Problem: at which share of S replaced by Se does the formation energy of FeCo8S8 (Fm-3m) reach -0.3391 eV/atom, within 0.0080 eV/atom? We answer this with calculations using PET-OMat-S in UPET. The allowed settings are 0, 37.5, 50, 75 and 100 %, and no others.

Step 1: run at 100 %. The value is -0.2144 eV/atom. The first setting lies at the end of the range. Its value is too high. So the search continues on the one side that is left, with 50 %. This gives -0.3151 eV/atom. A linear estimate from the last two runs gives about 38 %. The nearest setting we can use is 37.5 %. There the value is -0.3345 eV/atom. This lies within the tolerance, so we are done.